We screened 10 crystals of four elements for a formation energy of -1.836 eV/atom, within 0.080 eV/atom, by calculating one candidate at a time with PBE in VASP 6.6.1. Earlier calculations had provided the volume per atom for every candidate, as summarised in the following table.

| candidate | structure | volume per atom (Å³) |
|---|---|---|
| Al2GaInSb4 | Pmm2 | 31.6 |
| Li2TaSbO6 | R-3 | 10.8 |
| Al4GaInN6 | P3m1 | 11.7 |
| Hf3Nb3CN5 | P3m1 | 11.3 |
| AlGa3As4N8 | P-4 | 12.9 |
| Sm2Fe5Co12C | C2/m | 12.7 |
| MgIn4CdSe8 | F-43m | 27.3 |
| ZnIn6SnN8 | P3m1 | 15.6 |
| InCuAu2Sb | P3m1 | 21.0 |
| Hf3WCN3 | P4mm | 11.5 |

Previous results on crystals of four elements showed the volume per atom and the formation energy mostly rising together, those with a larger volume per atom having a higher formation energy. This guided the search.

The calculation for Al4GaInN6, the first candidate, yielded -0.935 eV/atom.

The result exceeded the target, so a candidate with a smaller volume per atom was calculated next. For Hf3Nb3CN5, with 11.3 Å³, the result was -1.307 eV/atom.

Since the value exceeded the target, the next candidate was chosen with a smaller volume per atom. The calculation for Li2TaSbO6 (10.8 Å³) yielded -2.195 eV/atom.

The search terminated after three runs without identifying the wanted crystal. Its volume per atom was constrained by the results and the guiding rule to lie between 10.8 Å³ and 11.3 Å³, yet the untried candidates all lay outside this range. The result closest to it was -2.195 eV/atom, obtained for Li2TaSbO6.